# Adjusting the share of Mo replaced by W to reach a target electron affinity in MoSe2 (single layer)

Using PBEsol in GPAW, I searched for the share of Mo replaced by W at which the electron affinity of MoSe2 (single layer) equals 3.781 eV, within a tolerance of 0.004 eV. Only the settings 0, 25, 50, 75 and 100 % can be run, and no values in between.

The starting point was 75 %, where the result was 3.619 eV. Since the value was too low and the direction was not yet known, I made a second run at 25 %, obtaining 3.781 eV. As this is within the tolerance, no further runs were needed. The search took two runs in total.